# Tuning the lattice parameter a of LiZnAs (half-Heusler) through the pressure

We look for the pressure that brings the lattice parameter a of LiZnAs (half-Heusler) to 5.5209 Å (tolerance 0.0200 Å), calculating with PBEsol+D3 in SIESTA 5.4.2. The available settings are 0, 4, 8, 12 and 16 GPa, and no others.

Run one is at 4 GPa and yields 5.7278 Å. So far the result is too high. We know that pressure usually shortens the lattice parameters. That points to 8 GPa, which gives 5.6485 Å.

The last two runs, joined by a straight line, point to about 14.4 GPa. So the next run is at 16 GPa, the nearest setting available, and it gives 5.5184 Å. That matches 5.5209 Å within the tolerance, so no more runs are needed.